A mean nearest-neighbour distance of 2.4863 Å, within 0.0030 Å, was sought for TiNiSi2Ge2 (C2) by varying the pressure. All runs were performed with LDA in CP2K. Calculations can be performed only at the following settings: 0, 5, 10 and 20 GPa.

The first run, at 0 GPa, gave 2.5078 Å. Because pressure usually brings the atoms closer together, a value that is too high indicates on which side the next setting should lie. Accordingly, 10 GPa was tried, with a result of 2.4884 Å. With this, the target was reached to within the tolerance after two runs in total.